Searching among films that contain magnesium for a wanted band gap

Among 12 films that contain magnesium, I searched for the one whose band gap is 1.2 eV, with a tolerance of 0.1 eV. I calculated the band gap for each candidate in turn using PBE in VASP. The table below lists the mean nearest-neighbour distance of each candidate, taken from earlier calculations.

```json
[
  {"candidate": "MgSnS2(110)", "crystal structure": "P4/mmm", "film": "5.6 Å", "mean nearest-neighbour distance (Å)": 2.5538},
  {"candidate": "MgPd(110)", "crystal structure": "CsCl type", "film": "9.0 Å", "mean nearest-neighbour distance (Å)": 2.7176},
  {"candidate": "Mg5Ge(10-10)", "crystal structure": "R32", "film": "4.7 Å", "mean nearest-neighbour distance (Å)": 2.9271},
  {"candidate": "MgScGaO4(11-20)", "crystal structure": "R3m", "film": "6.7 Å", "mean nearest-neighbour distance (Å)": 1.9399},
  {"candidate": "Li2MgCd(110)", "crystal structure": "Heusler", "film": "11.8 Å", "mean nearest-neighbour distance (Å)": 2.8625},
  {"candidate": "MgZrN2(10-10)", "crystal structure": "R-3m", "film": "4.7 Å", "mean nearest-neighbour distance (Å)": 2.0520},
  {"candidate": "Mg3P2(111)", "crystal structure": "Pn-3m", "film": "3.5 Å", "mean nearest-neighbour distance (Å)": 2.4316},
  {"candidate": "Mg2SO(110)", "crystal structure": "P4/mmm", "film": "19.4 Å", "mean nearest-neighbour distance (Å)": 2.2386},
  {"candidate": "MgSiO3(001)", "crystal structure": "Pnma", "film": "7.2 Å", "mean nearest-neighbour distance (Å)": 1.8222},
  {"candidate": "MgCO3(110)", "crystal structure": "Pnma", "film": "4.7 Å", "mean nearest-neighbour distance (Å)": 1.4207},
  {"candidate": "Mg3ZnO4(110)", "crystal structure": "P4/mmm", "film": "6.4 Å", "mean nearest-neighbour distance (Å)": 2.1152},
  {"candidate": "Ca6MgAu(100)", "crystal structure": "C2/m", "film": "5.9 Å", "mean nearest-neighbour distance (Å)": 3.1449}
]
```

I chose the next candidate based on earlier results for films that contain magnesium, where a larger mean nearest-neighbour distance usually comes with a smaller band gap. I started with MgPd(110), which gave 0.0 eV. To bring the result up, I went to Mg2SO(110), which has a smaller mean nearest-neighbour distance (2.2386 Å). Its result was 3.0 eV. From a linear estimate based on the last two results, the target should lie near a mean nearest-neighbour distance of 2.5260 Å. The closest remaining candidate was MgSnS2(110), at 2.5538 Å, which gave 0.9 eV. The straight line through the two most recent results meets the target at a mean nearest-neighbour distance of about 2.5088 Å. The nearest candidate still left was Mg3P2(111) (2.4316 Å), which gave 1.2 eV. So this is the crystal I was searching for, and I stopped at this point.